We want to find the share of La replaced by Y at which LaSe (rock salt) has a volume per atom of 25.7 Å³, give or take 0.2 Å³. To do so, we run calculations with PET-OMAD-S in UPET 0.3.1. It helps to keep in mind that the calculations cover just 0, 25, 50, 75 and 100 %, and nothing beyond these settings.

The first run, at 50 %, gives 25.2 Å³. This falls short of the target. One result alone cannot tell us the direction to go, so we try 75 % next and get 24.1 Å³. The last step went the wrong way, so the next run is at 25 %, on the other side. It gives 26.3 Å³. No available setting hits the target. The neighbouring settings 25 % and 50 % bracket 25.7 Å³, yet both results miss it by more than the tolerance allows. The nearest is 50 %, which gives 25.2 Å³, and a linear estimate between them places the target at roughly 39 %.